Calculations with mBJ in VASP are used to find at which pressure the minimum direct gap of Ga3In4Sb4As3 (Cm) comes to 0.820 eV, within 0.020 eV. The geometries used here come from a prior r2SCAN relaxation. Calculations can be done at 0, 1.5, 3 and 4.5 GPa only.

At 0 GPa, the first run gives 0.421 eV. The first run used a setting at one end of the range. Its result was too low. Only settings on one side remain, so the next run uses 3 GPa. It gives 0.706 eV. A straight line through the last two runs reaches the target at about 4.2 GPa. The nearest available setting is 4.5 GPa. It gives 0.825 eV. The target is met within the tolerance, and the search is complete.